The aim was to find the strain along [001] under uniaxial stress at which the mean nearest-neighbour distance of WO3 (ReO3 type) reached 1.912 Å, within 0.001 Å. Calculations with PBEsol in VASP 6.6.1 were used to answer this. Only the settings -2, -1, 0, +1 and +2 % were available for the runs.

The search began at 0 %, which gave 1.904 Å.

The run left the value too low. As stretching a crystal usually moves its atoms apart, the setting was moved to +2 %, and the result was 1.912 Å. The result lay close enough to the target of 1.912 Å, so the search stopped here.